Setting the mean nearest-neighbour distance of SiGe9 (I-4m2) by shear strain between [100] and [001]

For SiGe9 (I-4m2), the shear strain between [100] and [001] is varied until the mean nearest-neighbour distance equals 2.4355 Å within 0.0005 Å. Each run is a PET-OMAD-S calculation in UPET 0.3.1. The set of permitted settings is 0, +0.75, +1.5 and +2.25 %. Runs outside this set are not possible.

A first calculation at +1.5 % returns 2.4324 Å. The value is too low, and the direction of change is not yet known. A second run at 0 % gives 2.4391 Å. By a linear estimate, the target lies at about +0.81 %. Running at the nearest available setting, +0.75 %, gives 2.4358 Å. This satisfies the tolerance, so no further runs are needed. Total: three runs.

Runs described above, in the order in which they were made:

```
strain (%)  mean nearest-neighbour distance (Å)
1.5                                      2.4324
0                                        2.4391
0.75                                     2.4358
```